The band gap of Al2AsP (P3m1) depends on the share of P replaced by N. We look for the share of P replaced by N at which it equals 2.125 eV, within 0.100 eV. All runs use r2SCAN in GPAW. The allowed settings are 0, 33.3, 66.7 and 100 %, and no others.

A first calculation at 33.3 % yields 1.311 eV.
The result is below the target. To learn which way the value moves, we run at 100 %. This gives 0.000 eV.
The last step went the wrong way. We therefore try 0 %, on the other side. This gives 2.086 eV.
The value matches the target within the tolerance. The search is complete after three runs.